This section looks for a crystal among 11 crystals that contain gallium whose band gap is 0.82 eV, give or take 0.04 eV. Candidates are calculated one by one with PBEsol in Elk. We used crystal structures relaxed earlier with r2SCAN.

The mean atomic mass is already known for each candidate and is listed below.

```
candidate          mean atomic mass (u)
Y3ScGa2N6 (C2/m)                     45
AgGaS2 (P-4m2)                       60
HfGa2Ag (P4/mmm)                    106
Ga2BSbAs2 (P3m1)                     70
GaAs (wurtzite)                      72
Sc5GaN6 (P-6m2)                      32
GaInSb2 (R-3m)                      107
Y6AlGaC2 (Fm-3m)                     65
AgGaS2 (R-3m)                        60
Ga2InSbAs2 (P3m1)                    88
Ga2AsP (P-4m2)                       61
```

The choice is guided by earlier results for crystals that contain gallium: those whose mean atomic mass is higher mostly have a band gap that is smaller.

We begin with GaAs, whose band gap comes out as 0.39 eV. The last result is too low, which points to a crystal with a lower mean atomic mass. For Y3ScGa2N6, with 45 u, we get 0.83 eV. This crystal fits the target of 0.82 eV, which ends the search.